It was to be determined which of 11 crystals of space group Pmm2 that contain germanium has a Fermi velocity of 6.72 ×10⁵ m/s within 0.10 ×10⁵ m/s. Candidates were calculated one after the other using CP2K at the PBE level.

For each candidate, the volume per atom was determined in earlier calculations. These values are listed in the following table.

<table>
<tr><th>candidate</th><th>volume per atom (Å³)</th></tr>
<tr><td>GeSnPbC</td><td>24.867</td></tr>
<tr><td>CoNiSiGe</td><td>12.377</td></tr>
<tr><td>Ta2SiGe</td><td>16.545</td></tr>
<tr><td>TaGeSnC</td><td>20.281</td></tr>
<tr><td>GeSn2Pb</td><td>35.219</td></tr>
<tr><td>ZrVSiGe</td><td>16.581</td></tr>
<tr><td>TiGeSnC</td><td>20.008</td></tr>
<tr><td>TiVGe2</td><td>15.542</td></tr>
<tr><td>CoPtSiGe</td><td>14.017</td></tr>
<tr><td>CoPdSiGe</td><td>13.833</td></tr>
<tr><td>CoIrSiGe</td><td>13.453</td></tr>
</table>

Earlier results for crystals of space group Pmm2 that contain germanium show that those with a larger volume per atom mostly have a higher Fermi velocity. This is used to guide the choice of candidates.

1. For CoIrSiGe, calculated first, the result was 3.71 ×10⁵ m/s.
2. Since the last result was too low, a candidate with a larger volume per atom was taken. For GeSnPbC (24.867 Å³), 6.70 ×10⁵ m/s was obtained.

The target of 6.72 ×10⁵ m/s is thus met within the tolerance, and the search is concluded after two runs.